Biaxial strain in the (001) plane needed for Nb2AlCu (Pmmm) to reach a target density

For Nb2AlCu (Pmmm), the biaxial strain in the (001) plane was sought at which the density equalled 7.24 g/cm³ to within 0.01 g/cm³. All runs used r2SCAN in VASP. No runs could be made outside the settings -0.5, 0, +0.5 and +1 %.

The search started at +1 %, which gave 7.21 g/cm³. It was known that stretching a crystal usually lowers its density. As the current value was too low, the search moved to 0 %, which gave 7.29 g/cm³. A straight line through the last two runs reached the target at about +0.62 %. The nearest available setting was +0.5 %, which gave 7.25 g/cm³. This satisfied the target value, 7.24 g/cm³, within the tolerance. The search was stopped after three runs.